The aim is to determine the pressure for which SiC (zinc blende) attains a density of 3.28 g/cm³, within a tolerance of 0.01 g/cm³. The calculations are carried out in GPAW with PBEsol. Calculations are available only at the following settings: 0, 5, 10 and 20 GPa.

A first calculation at 0 GPa returns 3.20 g/cm³. So far the result is too low. It is known that pressure raises the density. The search therefore moves to 5 GPa, which yields 3.27 g/cm³. This value meets the target of 3.28 g/cm³ within the tolerance, which concludes the search.